The search described below seeks the strain along [0001] under uniaxial stress at which AlGa4InN6 (P3m1) has a minimum direct gap of 3.06 eV, within 0.01 eV, with every run done with PBE0@PBE in GPAW 26.7.0. The geometries were taken from an earlier relaxation with PBEsol. Runs are available at -3, -2, -1 and 0 % and at no other settings, which means the setting in question can only be one of these.

A first calculation at 0 % yields 2.87 eV. With the first run placed at an extreme setting and its result too low, the remaining choices all lay on one side of it. The search therefore continued with −2 %, and the result there was 3.06 eV. The result is within the tolerance of the target, which concludes the search.